The pressure required for SrF2 (fluorite) to have a volume per atom of 13.6 Å³, within a tolerance of 0.1 Å³, is found through a series of LDA calculations in GPAW. Calculations are available only at the settings 0, 3, 6 and 12 GPa.

The search begins at 6 GPa, where the result is 14.3 Å³. It is known that pressure lowers the volume per atom. As the result so far is too high, the search moves to 12 GPa, where the value is 13.6 Å³. This value lies within the tolerance of the target, so the search stops here.